Of 10 crystals of space group P4/mmm, I want the one whose shear modulus is 139.64 GPa, within 5.00 GPa. Calculations with AM05 in SIESTA 5.4.2 are done for one candidate at a time. For each candidate, the table below lists the volume per atom from earlier calculations.

| candidate | volume per atom (Å³) |
|---|---|
| HfSF2 | 20.48 |
| Pb2SeS | 27.81 |
| K2ICl | 39.74 |
| ScAlN2 | 9.97 |
| ZrSF2 | 21.24 |
| TiSF2 | 17.56 |
| MgZr2N3Cl | 13.60 |
| RbMg4As2P | 25.63 |
| Ba2ZrSnO6 | 14.53 |
| YAlN2 | 12.00 |

The choice is guided by earlier results for crystals of space group P4/mmm. In these, crystals with a larger volume per atom mostly have a lower shear modulus.

The calculation for ZrSF2, the first candidate, gives 40.06 GPa. The value falls short, so I move to ScAlN2, where the volume per atom is smaller (9.97 Å³). It gives 179.63 GPa. A linear estimate from the last two results gives a volume per atom of about 13.20 Å³. The closest remaining candidate is MgZr2N3Cl (13.60 Å³). Its result is 72.66 GPa. The last two results, on a straight line, call for a volume per atom near 11.33 Å³. YAlN2 comes closest with 12.00 Å³ and gives 140.57 GPa. With this, the crystal that meets the target of 139.64 GPa is found, and the search ends.